The aim of this search is to find the biaxial strain in the (001) plane at which the band gap of ZrHf3O8 (P-42m) reaches 4.267 eV, within 0.020 eV. The question is answered with PBE calculations in VASP. The calculations are possible at the settings 0, +0.8, +1.6 and +2.4 % and at no others.

At +2.4 %, the first run gives a value of 3.948 eV. The search began at one of the two extreme settings, and the value obtained there was too low. This leaves only the settings on a single side as options, and +1.6 % was run next. It gave 4.104 eV.

By a linear estimate from the two most recent runs, the target lies at about +0.76 %. The calculation at the nearest available setting, +0.8 %, gives 4.266 eV. The value now agrees with the target of 4.267 eV within the tolerance, and the search is complete after three runs.